Selecting from crystals that contain sulfur by minimum direct gap

We look for a crystal among 15 crystals that contain sulfur whose minimum direct gap is 1.816 eV, to within 0.100 eV. Each candidate is calculated in turn with PBE+D3(BJ), using Quantum ESPRESSO.

For each candidate, the formation energy is already known from previous calculations. The values are:

```
candidate	structure	formation energy (eV/atom)
SiS2	Ibam	-0.74
Bi2Sb2Se3S3	Cm	-0.38
Mg6SeS5	P3m1	-1.46
As4Se3S3	Cm	-0.16
In4Se3S	R3m	-0.50
GaIn2Se2S	Cm	-0.53
BiSbS3	R3m	-0.41
Al8Te3Se3S2	Pm	-0.55
Al4Se3S	Pm	-0.72
GaTlS2	P3m1	-0.41
Bi2TeSeS	R3m	-0.39
ZnS	NiAs type	-0.60
Al8Se7S	P3m1	-0.68
Mg3SeS2	P-3m1	-1.50
In4Se3S	Pm	-0.51
```

For crystals that contain sulfur, previous results indicate that the minimum direct gap is mostly smaller where the formation energy is higher. This trend is used to choose candidates.

For SiS2, the first crystal calculated, the result is 2.996 eV.

This is too high, so a crystal with a higher formation energy is next: Bi2Sb2Se3S3, whose formation energy is −0.38 eV/atom. It gives 0.156 eV.

Following a straight line through the last two results, the target should lie near a formation energy of −0.59 eV/atom. The closest remaining candidate, ZnS at −0.60 eV/atom, gives 1.788 eV.

It matches the target of 1.816 eV within the tolerance, and the search stops after three runs.